## Determination of the strain along [11-20] under uniaxial stress at which NaBiS2 (R-3m) attains a specified band gap

The question considered is which strain along [11-20] under uniaxial stress brings the band gap of NaBiS2 (R-3m) to 1.913 eV, with a tolerance of 0.010 eV. It is answered by HSE03 calculations in the unnamed code. The geometries used here were obtained from an earlier relaxation with PBEsol. The search is restricted to the computed settings, namely 0, +1, +2 and +3 %.

The run at +3 %, the first of the series, gives 1.758 eV.

A value that is too low at the outermost setting leaves only one direction open. This was the outcome of the first run, and the search continued with +1 %, which gave 1.910 eV.

As the result falls within the tolerance, the search is complete.